Target: a band gap of 1.8 eV, within 0.1 eV. Candidates: 11 crystals of two elements. Each is calculated in turn with LDA in ABINIT. The geometries come from a prior relaxation with PBE.

Known mean atomic masses of the candidates:

<table>
<tr><th>candidate</th><th>structure</th><th>mean atomic mass (u)</th></tr>
<tr><td>NbMo2</td><td>CdI2 type</td><td>95</td></tr>
<tr><td>HfO2</td><td>fluorite</td><td>70</td></tr>
<tr><td>TaN</td><td>WC type</td><td>97</td></tr>
<tr><td>WSi2</td><td>I4/mmm</td><td>80</td></tr>
<tr><td>ZnS</td><td>wurtzite</td><td>49</td></tr>
<tr><td>Mo4O5</td><td>I4/m</td><td>52</td></tr>
<tr><td>Ge3N4</td><td>P6_3/m</td><td>39</td></tr>
<tr><td>SiC7</td><td>P-43m</td><td>14</td></tr>
<tr><td>Sc2O3</td><td>C2/m</td><td>28</td></tr>
<tr><td>SnO2</td><td>P4_2/nmc</td><td>50</td></tr>
<tr><td>Si5Ge3</td><td>Cmm2</td><td>45</td></tr>
</table>

Guide for the search: earlier results for crystals of two elements. In these, the band gap is mostly smaller where the mean atomic mass is higher.

1. The search starts with Si5Ge3. The calculated band gap is 0.4 eV.
2. Too low. The next pick is SiC7, whose mean atomic mass is lower, at 14 u. It gives 2.6 eV.
3. The last two results define a straight line. It reaches the target near a mean atomic mass of 25 u. Sc2O3 is the nearest candidate left, at 28 u. It gives 4.0 eV.
4. The step to Sc2O3 went the wrong way. The mean atomic mass is therefore not the only factor. Since the value is too high, Ge3N4 follows. Its mean atomic mass of 39 u is higher. The calculation gives 1.9 eV.

The tolerance is met. This crystal is the result of the search.